Among 9 crystals that contain lithium, we look for a band gap of 1.96 eV, within 0.10 eV, by computing one candidate at a time with LDA in GPAW. Before computing these values, we optimize the structures with PBEsol. We list the known mean atomic mass of the candidates below.

| candidate | structure | mean atomic mass (u) |
|---|---|---|
| NaLiTa2S6 | R32 | 58 |
| Li3Cd | Fm-3m | 33 |
| Li8SO3 | Pm-3m | 11 |
| LiGaSiO4 | C2/m | 24 |
| KLi3H8N4 | I-4 | 8 |
| Li2PbO3 | Cmc2_1 | 45 |
| LiLu2Pt | Heusler | 138 |
| Li2AgPb | F-43m | 82 |
| Li2TaNbO6 | P4/m | 38 |

The choice of candidates follows a trend seen in earlier results for crystals that contain lithium. In these, a higher mean atomic mass usually comes with a smaller band gap.

We start with Li2PbO3 and obtain a band gap of 1.07 eV. The result lies below the target, which points to LiGaSiO4 with its lower mean atomic mass of 24 u. It yields 3.50 eV. From a straight line through the two most recent results, the target corresponds to a mean atomic mass of about 37 u. The closest remaining crystal is Li2TaNbO6 (38 u), with a result of 1.97 eV. The crystal thus meets the target of 1.96 eV, and no further candidate is needed.